# Searching among crystals of space group Immm for a given maximum zone-centre phonon frequency without LO shift

We look for a maximum zone-centre phonon frequency without LO shift of 405.9 cm⁻¹, within 20.0 cm⁻¹, among 11 crystals of space group Immm. The candidates are calculated one after the other with PET-OMat-S, run in UPET 0.3.1.

We start from what is known. The following table lists the mean atomic mass of each candidate.

<table>
<tr><th>candidate</th><th>mean atomic mass (u)</th></tr>
<tr><td>WB4</td><td>45.4</td></tr>
<tr><td>Ti3WO8</td><td>38.0</td></tr>
<tr><td>Ge3Se2S</td><td>68.0</td></tr>
<tr><td>Ti2CrN3</td><td>31.6</td></tr>
<tr><td>TaW3Si8</td><td>79.8</td></tr>
<tr><td>ZnPb2S3</td><td>96.0</td></tr>
<tr><td>Al6Co</td><td>31.5</td></tr>
<tr><td>Zr2Ti2VN5</td><td>39.9</td></tr>
<tr><td>Hf4TiSi5</td><td>90.2</td></tr>
<tr><td>TiTaSi2</td><td>71.2</td></tr>
<tr><td>AlIn5As6</td><td>87.6</td></tr>
</table>

Earlier results for crystals of space group Immm show that those with a higher mean atomic mass mostly have a lower maximum zone-centre phonon frequency without LO shift. We use this to guide the choice.

We begin with WB4. Its maximum zone-centre phonon frequency without LO shift comes out as 812.2 cm⁻¹. That is too high, so next we pick a crystal with a higher mean atomic mass: ZnPb2S3, at 96.0 u. It gives 231.9 cm⁻¹. The last two results define a straight line. It reaches the target at a mean atomic mass of roughly 80.8 u, so we take TaW3Si8, with 79.8 u. The result is 411.1 cm⁻¹. We are now within the tolerance, so this is the crystal the search was meant to find.